**Finding the biaxial strain in the (0001) plane that gives AlIn3As3N (P3m1) the wanted volume per atom**

Task: find the biaxial strain in the (0001) plane at which the volume per atom of AlIn3As3N (P3m1) reaches 24.00 Å³, within 0.06 Å³. Each trial is a PET-OMat-S calculation in UPET 0.3.1. Runs can only be set up at the following settings: -1.2, 0, +1.2 and +2.4 %.

A first calculation at 0 % yields 24.45 Å³.

So far the result is too high, and it is known that stretching a crystal usually gives it more volume. The search therefore continues with -1.2 % and obtains 24.04 Å³. This result lies within the tolerance, and the search ends here.